### Finding the strain along [110] under uniaxial stress at which CaTiO3 (I4/mcm) reaches a wanted mean nearest-neighbour distance

For CaTiO3 (I4/mcm), we ask which strain along [110] under uniaxial stress gives a mean nearest-neighbour distance of 2.029 Å, with a tolerance of 0.001 Å, and answer it with PET-OMAD-S runs in UPET. Runs can be performed at -3, -2, -1 and 0 %, but not at any intermediate setting.

Starting at 0 %, we obtain 2.033 Å.

The result so far is too high. Since stretching a crystal usually moves its atoms apart, we move to −1 %, which gives 2.029 Å.

This matches the target of 2.029 Å within the tolerance, so the search ends.